## Which biaxial strain in the (0001) plane brings Al2GeSnO6 (R3) to the target mean nearest-neighbour distance?

At which biaxial strain in the (0001) plane does the mean nearest-neighbour distance of Al2GeSnO6 (R3) come to 1.939 Å, within 0.001 Å? We answer this with PBEsol calculations in VASP. Calculations are only available at the following settings: -1.2, 0, +1.2 and +2.4 %.

We start at -1.2 %, which gives 1.929 Å.

So far the result is too low. We know that stretching a crystal usually moves its atoms apart, and that points the search toward +1.2 %. The run with +1.2 % gave 1.948 Å.

Drawing a straight line through the last two results puts the target at about +0.1 %. We run at 0 %, the closest setting available, and get 1.939 Å.

This is close enough to the target of 1.939 Å, and the search ends after three runs.

The table below lists every run from this section in the order it was carried out.

| strain (%) | mean nearest-neighbour distance (Å) |
|---|---|
| -1.2 | 1.929 |
| 1.2 | 1.948 |
| 0 | 1.939 |